# The volume per atom of CdZnS2 (P3m1) as a function of biaxial strain in the (0001) plane

The question taken up next concerns CdZnS2 (P3m1): which biaxial strain in the (0001) plane gives it a volume per atom of 23.479 Å³, to within 0.070 Å³? It is settled by calculations with PBE in GPAW 26.7.0. Calculations are available at -2.4, -1.2, 0, +1.2 and +2.4 % and at no other settings.

The search opens with a run at -2.4 %, which gives 22.218 Å³. The value so far is too low. Since stretching a crystal usually gives it more volume, the next setting is 0 %, which gives 22.942 Å³. That step was in the right direction, though too short. Going on to +2.4 % gives 23.665 Å³. With the target between the values at 0 % and +2.4 %, the next setting is +1.2 %, lying between these two. The result is 23.304 Å³. The neighbouring settings +1.2 % and +2.4 % bracket the target of 23.479 Å³, yet neither result lies within the tolerance. The closer of the two is +1.2 %, with 23.304 Å³. A straight line between the two results reaches the target at about +1.8 %.